### Candidates among crystals of space group I4/mmm for a chosen volume per atom

The search covers 8 crystals of space group I4/mmm, and ends when a candidate with a volume per atom of 13.933 Å³, within 0.700 Å³, is found. Each SevenNet-0 calculation is done in SevenNet.

The table below gives the known mean atomic mass of every candidate.

```
candidate  mean atomic mass (u)
HfAl3                      64.9
CeAl2Ga2                   66.7
BaMnSb2                   108.9
MnBe12                     12.5
MgZn2O3                    33.8
BaNi2As2                   80.9
SnPb4S5                   110.8
Nb2W2C3                    84.2
```

Candidates are picked using a trend seen in earlier results for crystals of space group I4/mmm, where a higher mean atomic mass mostly goes with a larger volume per atom.

Starting with SnPb4S5, the result is 26.691 Å³. As the result is too high, the search moves to a lower mean atomic mass, choosing HfAl3 (64.9 u). This gives 17.191 Å³. Since this lies above the target, the next candidate is MgZn2O3, with a lower mean atomic mass of 33.8 u. It gives 10.013 Å³. The search ended without a match. Going by the results so far and the rule that guided the search, the wanted crystal should have a mean atomic mass between 33.8 u and 64.9 u, but none of the untried candidates falls within that range. The closest result was that of HfAl3, at 17.191 Å³.